Here the task is to find which biaxial strain in the (010) plane gives GaAl3N4 (Pm) a band gap of 3.773 eV, within 0.020 eV, and LDA calculations in SIESTA 5.4.2 do the work. The geometries used here come from an earlier relaxation with PBEsol. Keep in mind, though, that runs are possible at -2, -1, 0, +1 and +2 % and nowhere in between.

First we try 0 %. That gives 3.696 eV. That is too low, and from a single run we can't tell which way to move, so the second run goes at -1 %. It gives 3.765 eV. That is close enough, and with two runs made the search is finished.